Which of 12 crystals of two elements has a density of 2.515 g/cm³, within 0.200 g/cm³? This was determined by calculating the density of one candidate at a time in CP2K with LDA. Values of mean atomic mass are known in advance for all candidates and are shown below.

| candidate | structure | mean atomic mass (u) |
|---|---|---|
| Cr3Ge2 | P-6m2 | 60 |
| SiGe5 | I-4m2 | 65 |
| LaCu5 | P6/mmm | 76 |
| VNi3 | I4/mmm | 57 |
| Sn3Sb | Pmmm | 119 |
| MoS2 | R-3m | 53 |
| Si9Ge | I-4m2 | 33 |
| MgCl2 | fluorite | 32 |
| TiO2 | P3_221 | 27 |
| Si5C7 | P1 | 19 |
| SiGe3 | Cm | 61 |
| HgS | zinc blende | 116 |

Previous results on crystals of two elements were used as a guide. For these, a higher mean atomic mass has mostly been accompanied by a higher density. The search begins with SiGe3. Its density comes out as 4.817 g/cm³. Too high a value is obtained, so the search moves to a lower mean atomic mass. MgCl2, at 32 u, gives 2.570 g/cm³. This is therefore the crystal that was being looked for, with the target of 2.515 g/cm³ met within tolerance.